Runs with PBE in GPAW 26.7.0 are used to find the biaxial strain in the (0001) plane at which NaLiTaNbO6 (R3) reaches a density of 5.588 g/cm³. A deviation of up to 0.010 g/cm³ is accepted. Runs are possible only at -0.75, 0, +0.75 and +1.5 %.

At 0 %, the first run yields 5.648 g/cm³. So far the result is too high. Since stretching a crystal usually lowers its density, the next run uses +1.5 %. The result is 5.522 g/cm³.

The last two runs, joined by a straight line, hit the target near +0.71 %. The closest available setting is +0.75 %, which gives 5.587 g/cm³. This falls within the tolerance of the target value, 5.588 g/cm³. The search ends after three runs.